Screening crystals that contain indium for a target longitudinal speed of sound

The aim of this search is to find which of 15 crystals that contain indium has a longitudinal speed of sound of 4.765 km/s, within 0.080 km/s. The longitudinal speed of sound is calculated for one candidate at a time with GFN1-xTB in tblite. The mean nearest-neighbour distance of each candidate is known from earlier calculations and is listed below.

| candidate | mean nearest-neighbour distance (Å) |
|---|---|
| Al2Ga3InP6 (C2) | 2.407 |
| Ga2In2AsP3 (Cmm2) | 2.460 |
| Al2Ga2InAsP4 (Cm) | 2.401 |
| Al4In4P7N (Cm) | 2.353 |
| Al5InP6 (P3m1) | 2.413 |
| Ga3InO6 (R3) | 1.925 |
| Al3InP4 (P-43m) | 2.427 |
| Al4GaInB2P8 (Pm) | 2.247 |
| AlInP2 (I-42d) | 2.429 |
| In3AsP2 (C222_1) | 2.590 |
| Al5InAs3P3 (Cm) | 2.396 |
| In6AsP5 (C222) | 2.588 |
| AlIn6As2P5 (R3m) | 2.548 |
| Ga3InSbP3 (R3m) | 2.470 |
| Al10GaInAs12 (Amm2) | 2.416 |

For crystals that contain indium, a larger mean nearest-neighbour distance has mostly been accompanied by a lower longitudinal speed of sound in earlier results. This relation is used to direct the search.

1. The first candidate is AlInP2, whose longitudinal speed of sound comes out as 5.575 km/s.
2. Since the value exceeds the target, the next candidate was chosen with a larger mean nearest-neighbour distance. This is In3AsP2, at 2.590 Å, and the result was 4.288 km/s.
3. Joining the last two results by a straight line gives a mean nearest-neighbour distance of about 2.530 Å for the target. Among those left, AlIn6As2P5 (2.548 Å) is nearest, and its result was 4.427 km/s.
4. A linear estimate from the last two results suggests a mean nearest-neighbour distance of roughly 2.446 Å. The closest remaining candidate is Ga2In2AsP3, with 2.460 Å, whose calculation yielded 4.820 km/s.

This crystal meets the requirement, and the search is accordingly closed.